Pressure as a control parameter for the lattice parameter a of Ni2Ge (P6_3/mmc)

This protocol describes a search for the pressure at which the lattice parameter a of Ni2Ge (P6_3/mmc) equals 3.9065 Å within 0.0050 Å. All runs use r2SCAN in VASP. Keep in mind that calculations are possible at 0, 5, 10, 15 and 20 GPa and at no other settings.

At 0 GPa, the first calculation gives 3.9801 Å. Known from physics: pressure usually shortens the lattice parameters. With the current value too high, the search moves to 10 GPa and obtains 3.9278 Å. The last two runs, joined by a straight line, point to roughly 14.1 GPa. At 15 GPa, the nearest setting available, the result is 3.9052 Å. The result is within the tolerance, which completes the search. In total we made three runs.